**Searching crystals that contain magnesium for a chosen formation energy**

This entry searches 14 crystals that contain magnesium for a formation energy of −0.60 eV/atom. A deviation of 0.06 eV/atom is accepted. Each candidate is calculated in turn with PBEsol in CP2K 2026.2.

The mean atomic mass of each candidate is already known. The table lists it.

| candidate | mean atomic mass (u) |
|---|---|
| Mg2Pb3SeS4 (R3m) | 87.74 |
| CsMgCl3 (R-3m) | 52.71 |
| MgFe2O4 (I4_1/amd) | 28.57 |
| LaMg2Pt9 (R-3m) | 161.94 |
| BaMgTe4 (P2_1/c) | 112.01 |
| Mg7ZnSe8 (Cmmm) | 54.21 |
| Ba2MgTeO6 (Fm-3m) | 52.26 |
| MgCd2CoO4 (Cm) | 46.51 |
| Mg2ZnCdO4 (P4mm) | 36.30 |
| MgAlGa3CdO8 (R3m) | 35.78 |
| BaMgAg2P2O8 (P-3m1) | 40.52 |
| Mg4AsBr5 (P-62m) | 57.17 |
| MgNi4O8 (R-3m) | 29.77 |
| KMgF3 (cubic perovskite) | 24.08 |

This search draws on earlier results for crystals that contain magnesium. In those, the formation energy was mostly higher when the mean atomic mass was higher. The next candidate is chosen accordingly.

Candidate one is BaMgAg2P2O8. The calculated value is −2.10 eV/atom. A result that is too low calls for a higher mean atomic mass. The candidate BaMgTe4 has 112.01 u. It yields −0.75 eV/atom. The target is higher. Hence LaMg2Pt9 is tried, whose mean atomic mass is higher at 161.94 u. Its value is −0.59 eV/atom. This crystal meets the target of −0.60 eV/atom. The search ends here.